Using the unnamed code with PBEsol, we change the biaxial strain in the (110) plane for Ti2N (rutile) until its minimum optical phonon frequency lies within 2.00 cm⁻¹ of 62.87 cm⁻¹. You can run the calculation at -3, -2, -1 and 0 %, but at no other setting.

The first run, at 0 %, gives 78.64 cm⁻¹. The first run used an end setting of the range and its result was too high, so only settings on one side remain. The next is -1 %, which gives 72.95 cm⁻¹. The linear estimate from the last two runs is about -2.8 %, so the next run is at -3 %, the closest available setting: 45.56 cm⁻¹. A straight line through the last two results points to roughly -1.7 %. We take -2 %, the nearest setting available, and get 63.27 cm⁻¹. The result is close enough to 62.87 cm⁻¹, and the search ends here.